Screening bulk moduli of crystals of three elements

The aim is a bulk modulus of 59.8 GPa, within 6.0 GPa, among 15 crystals of three elements. Each candidate gets its own PW91 calculation in SIESTA.

Volumes per atom for each candidate, from earlier calculations:

<table>
<tr><th>candidate</th><th>volume per atom (Å³)</th></tr>
<tr><td>LiBiTe2 (R-3m)</td><td>29.96</td></tr>
<tr><td>KMgSb (P4/nmm)</td><td>32.63</td></tr>
<tr><td>ZnCd2Se3 (I-4m2)</td><td>27.76</td></tr>
<tr><td>AlInO3 (R-3c)</td><td>10.34</td></tr>
<tr><td>Si2PbC3 (P3m1)</td><td>13.24</td></tr>
<tr><td>Li2ZrTi (Imma)</td><td>20.04</td></tr>
<tr><td>BaTiO3 (cubic perovskite)</td><td>12.98</td></tr>
<tr><td>AlInO3 (R3m)</td><td>11.38</td></tr>
<tr><td>Sc2InN3 (P-3m1)</td><td>12.06</td></tr>
<tr><td>Sc2InN3 (I4/mmm)</td><td>12.15</td></tr>
<tr><td>TlBiTe2 (R-3m)</td><td>36.19</td></tr>
<tr><td>TaNbP2 (Imm2)</td><td>16.04</td></tr>
<tr><td>Mg2CdSb2 (P-3m1)</td><td>27.74</td></tr>
<tr><td>Cd2SeS (R3m)</td><td>27.91</td></tr>
<tr><td>KMgBi (P4/nmm)</td><td>34.52</td></tr>
</table>

Among crystals of three elements, a larger volume per atom has mostly gone with a lower bulk modulus in earlier results, so the choice is made with that in mind.

The search starts with TaNbP2, whose bulk modulus comes out at 196.3 GPa.

Too high. Next is KMgBi, which has a larger volume per atom (34.52 Å³), giving 20.7 GPa.

The two most recent results, joined by a straight line, point to a volume per atom of roughly 30.41 Å³. LiBiTe2, with 29.96 Å³, is the nearest remaining candidate, and its calculation gave 31.7 GPa.

A linear estimate from the last two results places the target near a volume per atom of 18.31 Å³. The closest remaining candidate is Li2ZrTi (20.04 Å³), which gives 32.8 GPa.

No crystal found for the target of 59.8 GPa. According to the guiding rule and the results collected, a suitable crystal would have its volume per atom somewhere from 16.04 Å³ to 20.04 Å³. None of the remaining untried candidates has a volume per atom in that window. Closest was Li2ZrTi, at 32.8 GPa.